The aim is to identify, among 10 crystals of space group P-6m2, one whose minimum direct gap equals 1.63 eV within 0.10 eV. Each candidate is calculated separately in SIESTA using AM05.

The values of the mean atomic mass, known beforehand for all candidates, are given in the table below.

```
candidate  mean atomic mass (u)
ScAlBi2O6                 58.59
Ca3BiP                    72.04
BaSrO2                    64.24
Ba3BiP                   130.39
Li6AsP                    18.44
Ca2SbBr                   70.45
YHSe                      56.30
ScAlIn2O6                 39.76
Y2ScAlO6                  34.57
La2ScAlO6                 44.58
```

Earlier results for crystals of space group P-6m2 show that those with a higher mean atomic mass mostly have a smaller minimum direct gap. This trend guides the choice of the next candidate. The search begins with YHSe, for which the calculated minimum direct gap is 1.76 eV. With the value too high, ScAlBi2O6 is chosen next for its higher mean atomic mass of 58.59 u. The calculation returns 1.55 eV. This crystal therefore meets the target of 1.63 eV within the tolerance and is the one sought.